Task: find the share of Ge replaced by Sn that gave SiGe2C (Pmn2_1) a lattice parameter a of 3.1375 Å, to within 0.0020 Å. The calculations were done with PBEsol in GPAW 26.7.0. The available settings were 0, 37.5, 50, 87.5 and 100 %, and no calculations were made between or beyond them.

The first run, at 50 %, gave 3.0996 Å.
Too low, but one run alone did not reveal which way to move. A run at 0 % followed and gave 3.0867 Å.
The last step went the wrong way, so the next run was made on the other side, at 87.5 %. It gave 3.1326 Å.
The linear estimate from the last two runs was about 97 %. The closest setting available was 100 %, and it gave 3.1381 Å.
The result was close enough to 3.1375 Å, within the tolerance, and the search stopped here.

Each of the runs above appears in the table below, listed in the order of calculation.

| share replaced (%) | a (Å) |
|---|---|
| 50 | 3.0996 |
| 0 | 3.0867 |
| 87.5 | 3.1326 |
| 100 | 3.1381 |